Which of 14 crystals that contain silicon has a density of 8.390 g/cm³, within 0.200 g/cm³? We calculate the density one candidate at a time with PBE in VASP. The table below lists the mean atomic mass of each candidate, which is already known.

| candidate | mean atomic mass (u) |
|---|---|
| In2Si2O7 (C2/m) | 36.16 |
| Ta2NbVSi4 (Pmmm) | 77.26 |
| CoRu2Si6 (P-3m1) | 47.73 |
| MgSiN2 (R-3m) | 20.10 |
| Sr6SiGeO2 (Imm2) | 65.84 |
| InFe2Co4Si (R-3m) | 61.29 |
| Hf2SiSnO8 (Pmmm) | 52.65 |
| Si6GeC5 (Cm) | 25.10 |
| YMn6Si3Ge2Sn (P-6m2) | 58.98 |
| VPtSi (P-62m) | 91.37 |
| RuMoSi (half-Heusler) | 75.03 |
| YAu2Si2 (I4/mmm) | 107.80 |
| LiFe3Co3Si3Ge (R3m) | 46.20 |
| HfTi2IrSi4 (Pm) | 72.35 |

Past results for crystals that contain silicon point the way: a higher mean atomic mass has mostly come with a higher density, and the choice follows from that.

To start, we calculate HfTi2IrSi4 and get 7.915 g/cm³. Below the target. Ta2NbVSi4 has a higher mean atomic mass, 77.26 u, and gives 8.435 g/cm³. That matches the target of 8.390 g/cm³, and the search ends after two runs.